### Adjusting the pressure to set the minimum direct gap of HfSn3O8 (I-42m)

To determine at which pressure the minimum direct gap of HfSn3O8 (I-42m) comes to 2.20 eV (within 0.02 eV), we performed a series of PBEsol calculations with VASP. Runs can be carried out only at 0, 2.5, 5, 7.5 and 10 GPa, with no intermediate settings.

A first calculation at 0 GPa gives a value of 1.91 eV. With the first run placed at one end of the range of settings and its result too low, all remaining candidates lie on a single side. Among them, 5 GPa comes next, and it gives 2.10 eV.

The linear estimate based on the last two runs is about 7.6 GPa, and the closest setting that can be used, 7.5 GPa, gives 2.19 eV. This value is within the tolerance, so the search ends after three runs.